Target mean nearest-neighbour distance among crystals of space group Pmm2

Search over 17 crystals of space group Pmm2 for a mean nearest-neighbour distance of 2.65 Å within 0.02 Å. Method: PBE in VASP 6.6.1, one candidate per run.

Known mean atomic mass of each candidate:

```
candidate     mean atomic mass (u)
Ta3NbN4                      86.47
WMo3C4                       64.97
Fe2CoNiPt3Rh                114.68
ZnCdSeS                      72.21
Sr2ZrPbO6                    56.97
Ba2ScTaO6                    59.66
ZrHf3S8                      73.60
Al2In2As3P                   67.42
GaInSbN                      80.08
CoRh2Ir                     114.24
AlGaIn2AsP3                  61.77
MgZn2CdTeS3                  61.41
MnFeNi4Pt2                   91.96
In3Ag3Sn2                   113.19
KScZr2O6                     36.25
Ga3Au3Sn2                   129.69
HfSnPb2O6                    80.76
```

Guide: for crystals of space group Pmm2, earlier results show a larger mean nearest-neighbour distance mostly where the mean atomic mass is higher.

1. ZrHf3S8 comes first and yields 2.53 Å.
2. Below the target, so a higher mean atomic mass is needed: Ta3NbN4, at 86.47 u, gives 2.23 Å.
3. Ta3NbN4 moves away from the target, so mean atomic mass is not the only factor. Continuing. As the last result is too low, we pick Ga3Au3Sn2, whose mean atomic mass of 129.69 u is higher, and find 2.64 Å.

The result meets 2.65 Å within the tolerance, and this crystal is the one looked for.